A survey of crystals of three elements in search of a wanted minimum direct gap

Suppose we need a crystal with a minimum direct gap of 0.706 eV, within 0.080 eV, from a set of 11 crystals of three elements. Calculations with LDA in GPAW 26.7.0 are done for one candidate after another. The crystal structures had been relaxed beforehand with r2SCAN.

Below we list the mean atomic mass of all candidates, which is already known.

| candidate | structure | mean atomic mass (u) |
|---|---|---|
| Be4Se3O | P-43m | 36.12 |
| Ga2CdSe4 | I-4 | 81.11 |
| VCoSi | half-Heusler | 45.99 |
| SbNO | Cc | 50.59 |
| Si2GeC5 | Cm | 23.61 |
| Ge2SnO6 | C222 | 40.00 |
| Zr3Si5C8 | P-4 | 31.89 |
| Sc2Ge2O7 | C2/m | 31.56 |
| ZnCdTe2 | P3m1 | 108.25 |
| K4CdSb2 | R-3m | 73.19 |
| Zn2SeS | P-4m2 | 60.45 |

Since earlier results for crystals of three elements show that a higher mean atomic mass mostly goes with a smaller minimum direct gap, this trend serves as a guide in the search.

Starting with Si2GeC5, we obtain 1.744 eV. Since the result is too high, we move to VCoSi, whose mean atomic mass of 45.99 u is higher. Its result is 0.975 eV. A straight line through the last two results puts the target at a mean atomic mass of about 53.82 u. Of the remaining candidates, SbNO comes nearest with 50.59 u, and it gives 1.603 eV. Against expectation, SbNO moved away from the target, a reminder that the mean atomic mass is only a rough guide. Since the result is too high, we move to K4CdSb2, whose mean atomic mass of 73.19 u is higher. Its result is 0.731 eV. This is the crystal we wanted, and the search ended after four runs.